We search 12 crystals that contain oxygen for one with a degree of spin polarisation near the Fermi level of 45.0 % to within 3.0 %, running LDA+U calculations in GPAW one candidate at a time. The crystal structures were relaxed beforehand with PBEsol. The candidates and their mean atomic mass, which is known in advance, are as follows.

| candidate | structure | mean atomic mass (u) |
|---|---|---|
| Ba2FeMoO6 | Fm-3m | 52.2 |
| SrCaCo2O5 | Pmmm | 36.2 |
| VMnB2O6 | R-3 | 22.3 |
| TiFeBi2O6 | C2/m | 61.8 |
| TiVO4 | I-4m2 | 27.1 |
| La2NiBiO6 | P4/mmm | 64.1 |
| MnCoCu2O4 | I-4m2 | 38.1 |
| SrCoO3 | cubic perovskite | 38.9 |
| FeO | rock salt | 35.9 |
| V2TeO2 | I4_1md | 52.3 |
| VPbO3 | cubic perovskite | 61.2 |
| CoRuBi2O6 | P4/mmm | 67.4 |

Earlier results for crystals that contain oxygen show that those with a higher mean atomic mass mostly have a lower degree of spin polarisation near the Fermi level. We use this to guide the choice. The search begins with VPbO3, which gives 100.0 %. Too high. We move to CoRuBi2O6, whose mean atomic mass is higher at 67.4 u, and get 45.2 %. This is close enough, so the search ends with this crystal after two runs.